**Which of the crystals of space group C2 that contain nitrogen has the wanted minimum direct gap**

Among 9 crystals of space group C2 that contain nitrogen, we looked for one with a minimum direct gap of 0.49 eV, within 0.03 eV. The minimum direct gap was calculated with PBEsol in VASP, candidate by candidate. The crystal structures had been relaxed with PBE before these calculations. Each candidate came with a known mean atomic mass, shown below.

```
candidate    mean atomic mass (u)
Sc4AlGaN6                    30.0
YSc2Al2GaN6                  32.2
YSc4InN6                     39.0
Ga3In2N5                     50.9
Sc4AlInN6                    33.8
YSc4AlN6                     31.6
YSc4GaN6                     35.2
Al4N3F3                      20.7
YSc3Al2N6                    30.1
```

Earlier results for crystals of space group C2 that contain nitrogen showed a pattern. Those with a higher mean atomic mass mostly had a smaller minimum direct gap. This guided the choice.

1. Sc4AlGaN6 was calculated first. The minimum direct gap was 1.44 eV.
2. The result was above the target. We chose YSc4InN6, whose mean atomic mass was higher at 39.0 u. It gave 1.39 eV.
3. Too high. The next candidate needed a higher mean atomic mass. Ga3In2N5 had 50.9 u and gave 0.48 eV.

This was the crystal we were looking for. The search stopped.